Among 10 crystals that contain rubidium, the search is for a crystal with a longitudinal speed of sound of 5.56 km/s, allowing 0.10 km/s. Each candidate's longitudinal speed of sound is computed in turn with PBEsol in the unnamed plane-wave code.

The table below gives the known mean atomic mass of every candidate.

| candidate | mean atomic mass (u) |
|---|---|
| CsRb3H4 (Pm-3m) | 49.2 |
| Rb2KNb3O9 (P3m1) | 42.2 |
| Cs3RbF4 (Pm-3m) | 70.0 |
| RbKNb2O6 (R3m) | 40.6 |
| Rb2KF3 (C2/c) | 44.5 |
| Cs3RbH4 (Pm-3m) | 61.0 |
| RbKBa6 (P-6m2) | 118.6 |
| Rb2KTa2NbO9 (P3m1) | 53.9 |
| RbK2Nb3O9 (P3m1) | 39.1 |
| RbMnF3 (cubic perovskite) | 39.5 |

For crystals that contain rubidium, earlier work suggests a general tendency: where the mean atomic mass is higher, the longitudinal speed of sound is mostly lower. The search makes use of this.

Beginning with RbKBa6, the longitudinal speed of sound is found to be 1.90 km/s.

Too low, then. Moving to a lower mean atomic mass leads to Cs3RbH4 (61.0 u), for which the calculation returns 2.47 km/s.

The last result lies below the target, which points to a crystal with a lower mean atomic mass. RbK2Nb3O9, at 39.1 u, produces 5.96 km/s.

Linear estimation gives a mean atomic mass of about 41.6 u for the target. Among the candidates left, Rb2KNb3O9 lies nearest at 42.2 u, and its result is 5.52 km/s.

This is the crystal the search was meant to find, and it took four runs to reach it.